## Searching crystals that contain arsenic for a wanted band gap

We look among 10 crystals that contain arsenic for one with a band gap of 3.083 eV, within 0.070 eV. Each candidate is calculated separately with r2SCAN in GPAW.

From earlier calculations we have the following values of formation energy for the candidates.

| candidate | structure | formation energy (eV/atom) |
|---|---|---|
| Ga2InAs3 | Imm2 | −0.427 |
| AgSn2As2 | R-3m | 0.022 |
| SiSbAsO7 | P6_3 | −1.629 |
| Al5In3As4P4 | P1 | −0.563 |
| Sr2Au2AsP | P-6m2 | −1.050 |
| Al3As2P | I-4m2 | −0.669 |
| Ga3BiAs2 | I-4m2 | −0.263 |
| InBAs2 | R3m | 0.153 |
| Ta3As5 | Pmmm | −0.054 |
| Ga6Sb5As | Cm | −0.264 |

Previous results for crystals that contain arsenic indicate that the band gap is mostly smaller when the formation energy is higher. That helps us choose among the candidates.

Starting with InBAs2, we find a band gap of 0.000 eV. As the value falls short of the target, the next candidate is chosen with a lower formation energy. This is SiSbAsO7 (−1.629 eV/atom), which yields 3.092 eV. This crystal matches the target of 3.083 eV, and the search ends after two runs.